# TaNbC2 (R-3m): reaching a set surface energy by adjusting thickness of a film with (11-20) faces

The aim of this search is the thickness of a film with (11-20) faces that brings the surface energy of TaNbC2 (R-3m) to 3.359 J/m² within 0.003 J/m². All runs use PET-OMAD-S in UPET 0.3.1. For this question I am limited to the settings 4.7, 6.3, 7.9 and 9.4 Å, and I cannot place runs between them.

I started at 9.4 Å, which gives 3.322 J/m².

First run: extreme setting, value too low. Remaining settings lie on one side. Run at 7.9 Å gives 3.353 J/m².

I kept going in the same direction, to 4.7 Å, since the last step was not large enough. This gave 3.471 J/m².

With the target bracketed by 4.7 Å and 7.9 Å, I chose 6.3 Å between them. The result is 3.360 J/m².

That is close enough to the target of 3.359 J/m², and the search ends here.